**Searching among films with (11-20) faces for a crystal with a chosen ionisation energy**

Which of 11 films with (11-20) faces has an ionisation energy of 4.63 eV, to within 0.10 eV? The ionisation energy is calculated for one candidate after another with PBE in VASP. Before these calculations, all structures were relaxed with PBEsol. Listed here is band gap for the candidates, as found in earlier calculations.

| candidate | crystal structure | film | band gap (eV) |
|---|---|---|---|
| GePb4Te4Se(11-20) | R3m | 4.4 Å | 0.977 |
| BaTaSbO6(11-20) | P312 | 10.7 Å | 2.576 |
| Al3GaO6(11-20) | R-3 | 9.7 Å | 3.164 |
| AlH3(11-20) | R-3c | 8.8 Å | 2.227 |
| Al2PN(11-20) | R3m | 6.9 Å | 1.378 |
| La2ScAlO6(11-20) | R-3 | 11.1 Å | 3.821 |
| AlInSbAs(11-20) | R3m | 4.3 Å | 1.458 |
| Tl2BrCl(11-20) | R-3m | 9.1 Å | 2.939 |
| KBiS2(11-20) | R-3m | 12.3 Å | 1.846 |
| CaScTlN2(11-20) | R3m | 6.8 Å | 1.349 |
| Si2GeSn(11-20) | R3m | 10.2 Å, H-capped | 0.924 |

Guiding the choice is a rule from earlier results for films with (11-20) faces: a larger band gap mostly comes with a higher ionisation energy.

The search begins with Si2GeSn(11-20), which gives 4.48 eV.

Since the result is too low, GePb4Te4Se(11-20) is chosen next for its larger band gap of 0.977 eV, and it gives 4.64 eV.

Being within the tolerance, this crystal concludes the search.